We want to find the biaxial strain in the (001) plane at which Ba4MgZnAs4 (I222) has a volume per atom of 31.75 Å³, give or take 0.05 Å³. To find it, we run PBE in VASP 6.6.1. We can only run the calculation at a fixed set of settings, namely -2.25, -1.5, -0.75 and 0 %.

We start at 0 % and get 32.08 Å³. The current value is too high. It is known that stretching a crystal usually gives it more volume. Following that, the next setting is −0.75 %, with a result of 31.75 Å³. Since this is within the tolerance of the target value, there is no need for another run.